# Target electron affinity within films with (001) faces that contain selenium

Using PBE in Quantum ESPRESSO, candidates from 11 films with (001) faces that contain selenium are calculated in turn to find an electron affinity of 4.67 eV, within 0.09 eV.

From earlier calculations, band gap for each candidate is as follows.

| candidate | crystal structure | film | band gap (eV) |
|---|---|---|---|
| Bi2Se3(001) | Pnma | 11.4 Å | 1.3 |
| Lu2Sc2SeO5(001) | – | 12 Å, Se at the surface | 0.5 |
| CaSe(001) | rock salt | 14.9 Å | 2.2 |
| SnSe(001) | rock salt | 12.0 Å | 0.5 |
| Ti3Se2O4(001) | – | 7 Å, Se at the surface | 0.6 |
| Si5Se2O8(001) | – | 9 Å, Se at the surface | 2.4 |
| CsBSe3(001) | P2_1/c | 12.2 Å | 1.5 |
| CoSe2(001) | Pa-3 | 5.8 Å | 0.3 |
| Si2SeO3(001) | – | 7 Å, Se at the surface | 2.4 |
| PtSnSe(001) | P2_13 | 9.5 Å | 0.4 |
| Ge5Se2O8(001) | – | 9 Å, Se at the surface | 1.2 |

Earlier results for films with (001) faces that contain selenium show that those with a larger band gap mostly have a smaller electron affinity. This guides the choice.

The first candidate is Lu2Sc2SeO5(001). Its electron affinity comes out as 4.39 eV. Since the value is too low, CoSe2(001) is tried next for its smaller band gap of 0.3 eV. It gives 4.59 eV. The search ends here, with this crystal as the answer.